At which biaxial strain in the (11-20) plane does the density of CrAgSe2 (R3m) reach 6.220 g/cm³, within 0.020 g/cm³? We answered this with calculations using PET-OMat-S in UPET. Calculations are available only at -3, -1.5, 0, +1.5 and +3 %, so the answer is limited to these settings.

A first calculation at +3 % yields 5.924 g/cm³. Given that stretching a crystal usually lowers its density, a value that is too low points toward 0 %, and the run there gave 6.116 g/cm³. By a linear estimate from the last two results the target lies near -1.6 %, so the next run was at -1.5 %, the closest available, giving 6.212 g/cm³. This is within the tolerance, which ends the search after three runs.